At which biaxial strain in the (100) plane does BaHfFe2Si2 (P4mm) reach a strain normal to the plane of −0.3 %, to within 0.1 %? This is settled by PBE calculations run in CP2K. Runs can be done at -1.6, -0.8, +0.8 and +1.6 % only.

First run at +1.6 %: −0.6 %. Result too low at this point. It is known that a crystal that is stretched in a plane usually gets thinner across it. Following that, −0.8 % was tried and gave 0.4 %.

From the last two runs, a linear estimate gives roughly +0.88 %. The closest setting that can be run is +0.8 %, and it yields −0.3 %. Close enough to −0.3 %. Done after three runs.